Calculations with mBJ in VASP were used to find, among 9 crystals that contain gallium, one whose minimum direct gap is 1.657 eV, within 0.100 eV. One candidate was calculated at a time. Before these calculations, the structures were relaxed with r2SCAN.

The candidates are listed below together with their mean atomic mass, known from before.

```
candidate	structure	mean atomic mass (u)
Ga2InSb3	Imm2	103.26
Ga3AlAs4	P-43m	66.98
GaIn3N4	Pm	58.78
AlGa2As3	Cm	65.20
Ga2In3Sb5	Cm	109.27
Al2Ga2Sb3As	R3m	79.20
Y2GaIn3N6	Cm	56.34
GaHO2	Pmn2_1	25.68
YAlGa2N4	I-4	38.92
```

Among crystals that contain gallium, earlier results indicate that the minimum direct gap is mostly smaller where the mean atomic mass is higher. This served as a guide in the search. A value of 0.511 eV was obtained for Ga2InSb3, the first candidate. Too low, so the search moved to a lower mean atomic mass, choosing Al2Ga2Sb3As at 79.20 u. It gave 0.963 eV. A straight line through the last two results puts the target at a mean atomic mass of about 42.26 u. Of the candidates left, YAlGa2N4 comes nearest (38.92 u), and it gave 3.736 eV. By a linear estimate through the last two results, the target lies at a mean atomic mass of about 69.12 u. Among the remaining candidates, Ga3AlAs4 is closest, at 66.98 u, and gave 1.753 eV. With this value the target of 1.657 eV is reached within the tolerance, and this crystal was taken as the answer after four runs.